Finding the pressure that gives AlIn3B2N6 (Cm) a chosen lattice parameter b

Which pressure gives AlIn3B2N6 (Cm) a lattice parameter b of 3.1306 Å within 0.0050 Å? Runs with SevenNet-l3i5 in SevenNet answer this. Calculations can be run at 0, 2.5, 5 and 10 GPa and at no other settings.

The first run, at 0 GPa, gives 3.1574 Å. The result is too high, and pressure usually shortens the lattice parameters. The search therefore continues with 5 GPa, giving 3.1062 Å.

A straight line through the last two runs reaches the target at about 2.6 GPa. The nearest available setting, 2.5 GPa, gives 3.1306 Å. The search is complete after three runs, as this result lies within tolerance.